# On the biaxial strain in its plane required for a chosen maximum zone-centre phonon frequency without LO shift in WSeS (single layer)

The task is to determine the biaxial strain in its plane that brings the maximum zone-centre phonon frequency without LO shift of WSeS (single layer) to 417 cm⁻¹ ± 1 cm⁻¹, by calculations with GFN1-xTB in tblite. Results can be obtained at -2, -1, 0, +1 and +2 %, but not at intermediate settings.

Starting at +2 %, the calculation returns 412 cm⁻¹.

A value too low at the extreme setting leaves settings on one side only. Of these, 0 % comes next. Its result is 422 cm⁻¹.

A straight line through the last two runs reaches the target at about +1.0 %. The nearest available setting is +1 %, which gives 417 cm⁻¹.

The target was 417 cm⁻¹. This result is within the tolerance, so no further run is needed.